I ran RPBE+D3 in GPAW to find the thickness of a film with (11-20) faces at which MgZnSeS (P3m1) reaches a band gap of 2.725 eV. The tolerance was 0.030 eV. The crystal structures had been relaxed beforehand with PBE, a different method from the one used here. At the moment the only settings I can compute are 4, 6.1, 8.1 and 10.1 Å.

Starting at 4 Å, I got 3.185 eV. Since the first run already used a setting at the end of the range, there was nowhere to go but back. Its value had been too high. I moved to 8.1 Å. That run gives 2.707 eV. That is within the tolerance, so the search stops here.